# Finding the crystal among crystals that contain lead with the wanted transverse speed of sound

The task is to pick out, from 10 crystals that contain lead, one with a transverse speed of sound of 2.235 km/s within 0.080 km/s. The candidates are calculated singly with PBEsol in VASP 6.6.1. From previous calculations we know the volume per atom for every candidate. Here they are:

| candidate | structure | volume per atom (Å³) |
|---|---|---|
| TiPbTeO2 | P4mm | 19.13 |
| CaZr2PbO6 | Amm2 | 13.76 |
| Li2MgPb | P6_3/mmc | 22.06 |
| ZrPb2O6 | P-3m1 | 12.07 |
| PbBiO3 | cubic perovskite | 16.05 |
| Hg2Pb | P6/mmm | 25.33 |
| AlPb3 | Cu3Au type | 27.58 |
| MgAl4PbO8 | F-43m | 10.73 |
| Sn4PbSe5 | I4/mmm | 26.75 |
| Sn4PbTe4Se | I4/mmm | 30.54 |

For crystals that contain lead, past results suggest that a lower transverse speed of sound usually comes with a larger volume per atom. We pick candidates with that in mind.

The search opens with AlPb3. Its transverse speed of sound is 0.963 km/s.

That is too low, so we moved to a crystal with a smaller volume per atom: PbBiO3, at 16.05 Å³. It gives 2.251 km/s.

This crystal meets the target of 2.235 km/s, which completes the search.